## Finding the right share of O replaced by S for the volume per atom of LiNbO2 (P6_3/mmc)

In this part we want to find the share of O replaced by S at which the volume per atom of LiNbO2 (P6_3/mmc) reaches 13.17 Å³, within 0.30 Å³. To answer this we ran calculations with r2SCAN in VASP. Only the settings 0, 12.5, 50, 87.5 and 100 % were possible for the runs.

At 12.5 %, the result is 10.38 Å³.

That falls short of the target. To find out which direction helps, we made a second run at 50 % and got 13.18 Å³.

This is close enough to 13.17 Å³, and we are done after two runs.

If we interpolate between our runs, the value would be exactly 13.17 Å³ at roughly 49.9 %.